## The density of PbTe (rock salt) as a function of the pressure

For PbTe (rock salt), the density depends on the pressure. The aim is a density of 8.849 g/cm³, within 0.020 g/cm³. We calculate it with LDA in GPAW 26.7.0. Runs are possible at 0, 0.5, 1 and 1.5 GPa, and at no other setting.

At 0 GPa, the starting point, the value is 8.628 g/cm³. So far the result is too low. It is known that pressure raises the density. The search therefore moves to 0.5 GPa. The value there is 8.716 g/cm³. The value approached the target without reaching it. We therefore go on to 1.5 GPa, which yields 8.878 g/cm³. Between 0.5 GPa and 1.5 GPa the value must pass the target. The setting 1 GPa lies in that interval. It gives 8.799 g/cm³. Neither 1 GPa nor 1.5 GPa gives a result within the tolerance, although the target of 8.849 g/cm³ lies between them. No other setting lies in between. The closest result is 8.878 g/cm³, from 1.5 GPa. A straight line between the two points meets the target near 1.32 GPa.